**Crystals of four elements screened for shear modulus**

We look for a shear modulus of 14.82 GPa, within 2.00 GPa, among 9 crystals of four elements. Each candidate gets its own PET-OMat-S calculation in UPET 0.3.1. The table lists the volume per atom of each candidate from earlier calculations.

\begin{tabular}{lrr}
\hline
candidate & structure & volume per atom (Å³) \\
\hline
HfTaSiGe & Pmn2\_1 & 17.66 \\
BaSrIn4As4 & P-3m1 & 30.31 \\
ZrTi2Mo2N5 & C2/m & 10.39 \\
HfNbSiGe & Pmmm & 17.49 \\
YGaInP3 & C2/m & 20.75 \\
Mg6SbAsP2 & C2/m & 23.94 \\
MgAlInO4 & R3m & 11.53 \\
TiCoCuRu & P4mm & 13.00 \\
Mg5TeSe3S & Imm2 & 27.51 \\
\hline
\end{tabular}

For crystals of four elements, volume per atom and shear modulus mostly move in opposite directions in earlier results. A larger volume per atom thus points to a lower shear modulus. This rule is limited to crystals of four elements.

First comes YGaInP3. The calculated shear modulus is 31.51 GPa. Too high. Next comes Mg6SbAsP2, whose volume per atom is larger at 23.94 Å³. Its result is 30.24 GPa. This is too high. The next candidate should have a larger volume per atom. Mg5TeSe3S, at 27.51 Å³, gives 15.29 GPa. This is within the tolerance. The search is complete.